Working out the biaxial strain in the (001) plane needed for a given volume per atom in In5Sb2As2P (Imm2)

We wanted to find the biaxial strain in the (001) plane at which In5Sb2As2P (Imm2) had a volume per atom of 32.231 Å³, give or take 0.070 Å³. For that we ran PBE in CP2K 2026.2. Only the settings -1.5, 0, +1.5 and +3 % are admissible for the calculations.

Our first try was at -1.5 %, which came out at 31.349 Å³. Since stretching a crystal usually gives it more volume, and our value was too low, we went to 0 % next. It came out at 31.818 Å³.

We drew a straight line through the last two points, which hit the target near +1.3 %. We ran at +1.5 %, the closest setting we had, and got 32.260 Å³. This was close enough to 32.231 Å³, so no further runs were needed.

Here are all the runs we just went through, in the order we did them.

```json
[
  {"strain (%)": -1.5, "volume per atom (Å³)": 31.349},
  {"strain (%)": 0, "volume per atom (Å³)": 31.818},
  {"strain (%)": 1.5, "volume per atom (Å³)": 32.260}
]
```